Using PET-OMat-S in UPET, I looked for the biaxial strain in the (001) plane that brings the strain normal to the plane of Si2Ge3Sn (I-4m2) to -1.381 %, to within 0.100 %. Keep in mind that we can run it at -1.5, -0.75, +0.75 and +1.5 %, and at no other setting.

Starting at -1.5 %, the result was 1.246 %. Up to now the value is too high. It is known that a crystal that is stretched in a plane usually gets thinner across it. Following that, the search moves on to +0.75 %, where the result is -0.669 %. Going by a straight line through the last two points, the target should be reached near +1.59 %. The nearest available setting, +1.5 %, gave -1.387 %. This result is close enough to -1.381 %, so no further runs are needed. The search took three runs in total.